### Selecting among crystals of space group P31m that contain antimony by mean nearest-neighbour distance

Among 11 crystals of space group P31m that contain antimony, we seek one whose mean nearest-neighbour distance is 2.68 Å within 0.02 Å, calculating candidates one by one with PET-OMat-S in UPET 0.3.1. The mean atomic mass of each candidate is already known and listed below.

| candidate | mean atomic mass (u) |
|---|---|
| AlIn3B2Sb3P3 | 70.94 |
| Al3GaB2Sb6 | 75.24 |
| Ga6Sb3As2P | 80.37 |
| Al3In3SbAs2P3 | 65.83 |
| AlGa5Sb6 | 92.18 |
| ZrRuSb | 104.68 |
| Ga3B2SbAs3N3 | 51.61 |
| Al3Ga3Sb3As2P | 69.68 |
| AlGa2In3Sb6 | 103.45 |
| Al3In3Sb2AsP3 | 69.73 |
| Al5InSb6 | 81.69 |

Among crystals of space group P31m that contain antimony, a higher mean atomic mass mostly goes with a larger mean nearest-neighbour distance, according to earlier results. The search uses this trend to pick the next candidate.

The search opens with Al3GaB2Sb6, at 2.47 Å.

With the result below the target, the search moves to a higher mean atomic mass and takes AlGa5Sb6 (92.18 u), which gives 2.69 Å.

This crystal is the one sought, which ends the search after two runs.